The task was to find the pressure that brought the density of ScGaO3 (R3c) to 5.013 g/cm³, within 0.010 g/cm³. Calculations were done with PBE in ABINIT. Only the settings 0, 2.5, 5, 7.5 and 10 GPa were accessible to the calculations.

At 5 GPa, the first result was 5.077 g/cm³.

The result so far was too high. It is known that pressure raises the density, so 2.5 GPa was chosen next and gave 5.008 g/cm³.

The value was within the tolerance, which ended the search.

Interpolating between runs, exactly 5.013 g/cm³ would have been reached at about 2.68 GPa.